**Surface energy of Ti3CN2 (Immm) as a function of thickness of a film with (001) faces**

Using UPET 0.3.1 with PET-OMat-S, we search for the thickness of a film with (001) faces that brings the surface energy of Ti3CN2 (Immm) to 2.471 J/m² within 0.001 J/m². The accessible settings are restricted to 4.5, 9.1, 13.6 and 18.2 Å.

The run at 4.5 Å returns 2.748 J/m².

An end setting was tried first, and its result exceeded the target. Settings on one side are left, so 9.1 Å is run next, yielding 2.484 J/m².

The last step did not go far enough. The next run, at 13.6 Å, gives 2.471 J/m².

This is within tolerance, and the search ends.